### Finding the strain along [110] under uniaxial stress that gives SiGe (zinc blende) a chosen band gap

The task is to find the strain along [110] under uniaxial stress at which the band gap of SiGe (zinc blende) reaches 0.626 eV, within 0.010 eV. We answer this with r2SCAN calculations in the unnamed code. Calculations are available only at the following settings: 0, +0.75, +1.5 and +2.25 %.

At +0.75 %, the first calculation gives 0.707 eV.
Since the result is too high and a single point says nothing about the direction, we add a run at 0 %, which gives 0.774 eV.
Drawing a straight line through the last two results, we expect the target near +1.66 %. We run the closest available setting, +1.5 %, and get 0.632 eV.
The result is within the tolerance, which ends the search.

For reference, all of the runs are collected here in the order they were carried out.

| strain (%) | band gap (eV) |
|---|---|
| 0.75 | 0.707 |
| 0 | 0.774 |
| 1.5 | 0.632 |